## A search of crystals that contain lead for a given volume per atom

The question to be answered is which of 12 crystals that contain lead has a volume per atom of 30.12 Å³, within 0.70 Å³. The volume per atom is calculated for one candidate at a time with PET-OMat-S in UPET. For all candidates, the mean atomic mass is known in advance. The values are as follows.

| candidate | structure | mean atomic mass (u) |
|---|---|---|
| PbSb2O6 | P-31m | 60.7 |
| Sr2MoPbO6 | Fm-3m | 57.4 |
| RuPbO3 | Imma | 71.3 |
| La2CdPb | Amm2 | 149.4 |
| Al13Co2Pb | Amm2 | 42.2 |
| Li2InPb | Heusler | 84.0 |
| Ge2SnPb2C | P3m1 | 115.1 |
| Ba3Sr3Pb2S2 | P-4m2 | 115.3 |
| Mg3Pb | P6_3/mmc | 70.0 |
| SnPbTeSe | P4/mmm | 133.1 |
| Hg3PbTe4 | Pm-3m | 164.9 |
| Pb3Te2S | Cmcm | 151.5 |

For crystals that contain lead, earlier results indicate that the volume per atom is mostly larger where the mean atomic mass is higher. This trend is used in choosing the next candidate. For Al13Co2Pb, taken first, the volume per atom comes out as 16.46 Å³. A value below the target calls for a crystal with a higher mean atomic mass. The choice falls on Ba3Sr3Pb2S2 (115.3 u), which yields 41.04 Å³. Drawing a straight line through the two most recent results places the target near a mean atomic mass of 82.8 u. The candidate closest to this is Li2InPb (84.0 u), which yields 21.01 Å³. Since the result falls short of the target, the next candidate should have a higher mean atomic mass. Ge2SnPb2C is chosen (115.1 u), and 26.42 Å³ is obtained. On the basis of the results obtained and the rule used to guide the search, the required crystal is expected to have a mean atomic mass between 115.1 u and 115.3 u. None of the candidates not yet calculated falls within this interval. The closest value found is that of Ge2SnPb2C, 26.42 Å³, and the search is therefore ended after four runs.